The question addressed was at which biaxial strain in the (0001) plane the density of GeSnTe2 (R-3m) attains 6.156 g/cm³, within 0.006 g/cm³. It was answered by PET-OMat-S calculations performed with UPET 0.3.1. Calculations can be performed only at the following settings: -0.8, 0, +0.8 and +1.6 %.

A first calculation was made at 0 %, yielding 6.207 g/cm³. So far the result is too high. It is known that stretching a crystal usually lowers its density. Accordingly, +1.6 % is chosen as the next setting, and 6.113 g/cm³ is obtained. Drawing a straight line through the last two points yields about +0.87 % for the target. The next run was therefore performed at +0.8 %, giving 6.157 g/cm³. The tolerance is met, and the search is concluded with three runs in total.